## Finding the biaxial strain in the (11-20) plane at which GeTe (R3m) reaches a target density

Calculations at the PBEsol level in GPAW 26.7.0 were used to locate the biaxial strain in the (11-20) plane at which GeTe (R3m) attains a density of 6.465 g/cm³, to within 0.010 g/cm³. Runs can be carried out only at -0.8, 0, +0.8 and +1.6 %, with no intermediate settings.

Starting at 0 %, we obtain 6.385 g/cm³.

It is known that stretching a crystal usually lowers its density. As the value reached so far is too low, the search moves to the side this points to, where -0.8 % gives 6.465 g/cm³. This agrees with the target of 6.465 g/cm³ within the tolerance, and the search therefore ends here.